Exercise: which of 8 crystals of space group P2_12_12_1 has a minimum direct gap of 4.4 eV, within 0.1 eV? The minimum direct gap is calculated one candidate at a time with r2SCAN in VASP 6.6.1. The candidates and their known mean atomic masses:

| candidate | mean atomic mass (u) |
|---|---|
| KSi2BO6 | 20.21 |
| LaAgSe2 | 101.18 |
| YAgSe2 | 88.68 |
| La2WO6 | 61.96 |
| BaGeO3 | 51.59 |
| LuAgSe2 | 110.20 |
| CsSb | 127.34 |
| ScAgSe2 | 77.69 |

In earlier results for crystals of space group P2_12_12_1, crystals with a higher mean atomic mass mostly have a smaller minimum direct gap. This rule, which applies to crystals of space group P2_12_12_1, directs the search. Start with CsSb. The result is 0.8 eV. The result is below target, so a lower mean atomic mass is called for. BaGeO3 has 51.59 u and comes out at 4.4 eV. The search therefore ends with this crystal.